The aim was to find the biaxial strain in the (001) plane at which the density of Al2CuAgSe4 (I-4) reached 5.00 g/cm³, within 0.01 g/cm³. Calculations with PBEsol in VASP were used to answer this. The set of settings at which runs could be made was restricted to -2, -1, 0, +1 and +2 %.

A first calculation was made at 0 %. The result was 4.96 g/cm³. At this point the result was too low. It is known that stretching a crystal usually lowers its density. The search therefore moved to -2 %, which gave 5.03 g/cm³. A linear estimate from the last two runs put the target at about -1.1 %, so the next run was made at the nearest available setting, -1 %. It gave 4.99 g/cm³. This met the tolerance, and no further runs were needed. In total, three runs were made.